The question for ZnSiN2 (P3m1) is this: at which pressure does its minimum direct gap come to 0.999 eV, within 0.010 eV? Calculations with r2SCAN in Quantum ESPRESSO will tell us. The geometries entering these calculations come from a prior relaxation with PBE. The only settings at which we can run the calculation are 0, 3, 6 and 9 GPa.

At 0 GPa, the first calculation gives a value of 0.830 eV. A value that is too low at an end of the range tells us which way to go, since settings exist on one side only. The next step is 3 GPa, and this run gives 0.917 eV.

If we draw a straight line through the last two results, it meets the target at roughly 5.8 GPa. We therefore run at 6 GPa, the closest setting available, and obtain 1.000 eV. The result therefore lies close enough to the target of 0.999 eV, and we stop after three runs.